## Adjusting the Fermi velocity of CoCuAg2 (P2/m) by varying the biaxial strain in the (010) plane

This section shows how the biaxial strain in the (010) plane needed for a Fermi velocity of 2.873 ×10⁵ m/s in CoCuAg2 (P2/m) can be found by calculation. We accept a deviation of 0.010 ×10⁵ m/s and use PBEsol in Quantum ESPRESSO 7.5. Only the settings -1.6, -0.8, 0, +0.8 and +1.6 % are available for the calculations.

The first run, at -0.8 %, gives 2.910 ×10⁵ m/s. The value is above the target, but one run alone does not show which way to move. A second run at 0 % yields 2.966 ×10⁵ m/s. If we draw a straight line through the last two runs, it meets the target at roughly -1.33 %. We therefore take the nearest available setting, -1.6 %, and obtain 2.874 ×10⁵ m/s. This lies within the tolerance, and we stop the search at this point.